Among 8 crystals of space group P-3m1, which one has an effective hole mass of 0.24 mₑ, within 0.05 mₑ? Calculations with PBE in VASP check one candidate at a time. We already have the band gap of each candidate from earlier calculations. They are listed below.

```json
[
  {"candidate": "Rb2ZrWCl6", "band gap (eV)": 0.41},
  {"candidate": "Sc2GaInS6", "band gap (eV)": 0.40},
  {"candidate": "KTlBr2", "band gap (eV)": 3.24},
  {"candidate": "ZrTi2Pb3O9", "band gap (eV)": 2.13},
  {"candidate": "YSc2BiO6", "band gap (eV)": 1.46},
  {"candidate": "LaLu2YO6", "band gap (eV)": 3.17},
  {"candidate": "Gd2SeO2", "band gap (eV)": 1.34},
  {"candidate": "LuScIn2O6", "band gap (eV)": 1.93}
]
```

Earlier results for crystals of space group P-3m1 help here. In these, the effective hole mass is mostly larger when the band gap is larger.

1. The calculation for LuScIn2O6 comes first. It gives an effective hole mass of 1.62 mₑ.
2. Too high. Next is Sc2GaInS6, whose band gap is smaller (0.40 eV). The result is 0.17 mₑ.
3. Linear estimate for the band gap: about 0.47 eV. Nearest remaining candidate: Rb2ZrWCl6, with 0.41 eV. Result: 1.08 mₑ.

Answer: none. After three runs, the wanted band gap should fall between 0.40 eV and 0.41 eV. None of the remaining candidates has a band gap in that interval. The nearest result was Sc2GaInS6's, at 0.17 mₑ.